At which pressure does the mean nearest-neighbour distance of V3Ag (Cu3Au type) come to 2.7170 Å, within 0.0020 Å? We determine this with r2SCAN+rVV10 in VASP. The available settings are 0, 2.5, 5 and 7.5 GPa, and no others.

The search begins at 5 GPa, where the result is 2.6940 Å. The value so far is too low. Since pressure usually brings the atoms closer together, the next run moves to 2.5 GPa, which gives 2.7051 Å. A straight line through the two latest results crosses the target near −0.2 GPa. We therefore calculate at 0 GPa, the nearest setting, and get 2.7170 Å. The result meets the target within the tolerance, and the search stops after three runs.